At which thickness of a film with (001) faces does the band gap of TiO2 (Pnma) come to 2.619 eV, within 0.005 eV? Calculations with PBE, carried out in VASP 6.6.1, are used to answer this. The structures entering these calculations were taken from an earlier relaxation with PBEsol. The settings for which runs can be made are limited to 4.5, 9, 13.5 and 18 Å. Values between or beyond these cannot be calculated.

At 13.5 Å, the first calculation yields 2.631 eV.

This exceeds the target. To learn which way to go, a second run is made at 9 Å, which gives 2.619 eV.

This is within the tolerance, and the search ends here.